Picking out one of the crystals of four elements by its formation energy

We search 10 crystals of four elements for a formation energy of -0.41 eV/atom, within 0.07 eV/atom, calculating one candidate at a time with r2SCAN in VASP. The next table collects the mean nearest-neighbour distance for each candidate, as found in earlier calculations.

```
candidate           mean nearest-neighbour distance (Å)
BaCaRu2O6 (I-42m)                                2.1110
AlGa2In5Te8 (C2)                                 2.7761
LiTaTeO6 (Imma)                                  1.9876
HfTi2Pb3O9 (P-3m1)                               2.1027
Ca6SiSnO2 (Fm-3m)                                2.5818
YRe2SiC (Cmcm)                                   2.2025
TiPbSO2 (P4/mmm)                                 2.2344
LiTa2AgS6 (Cmmm)                                 2.4858
GaIn3Te3Se (Immm)                                2.9468
Al3Ga3As4P2 (P1)                                 2.3981
```

Earlier results for crystals of four elements show that those with a larger mean nearest-neighbour distance mostly have a higher formation energy. We use this to guide the choice. For LiTa2AgS6, our first candidate, the formation energy is -0.81 eV/atom. Too low. A larger mean nearest-neighbour distance should help, so we try Ca6SiSnO2 (2.5818 Å) and get -1.72 eV/atom. Contrary to the rule of thumb, Ca6SiSnO2 takes us further from the target. Clearly, the mean nearest-neighbour distance is not all that counts. We need a higher value, so we choose GaIn3Te3Se, with a larger mean nearest-neighbour distance of 2.9468 Å. Its result is -0.37 eV/atom. This is the crystal we are looking for, so the search stops here.